Choice of share of Mn replaced by Zn for a required maximum atomic spin moment in MnFe (CsCl type)

This memo tracks a search on MnFe (CsCl type). The share of Mn replaced by Zn is varied until the maximum atomic spin moment is 1.566 μB within 0.002 μB. All runs use LDA in the unnamed plane-wave code. We can run at 0, 6.25, 12.5 and 25 % and at no other setting.

Run 1 at 25 % gives 1.452 μB. Run one was made at an extreme setting and came out too low. That leaves settings on one side only. 6.25 % is next, with a result of 1.561 μB. The last step went the right way but not far enough. Next is 0 %, further on. It gives 1.565 μB. The target was 1.566 μB. This result is within the tolerance, so the search stops.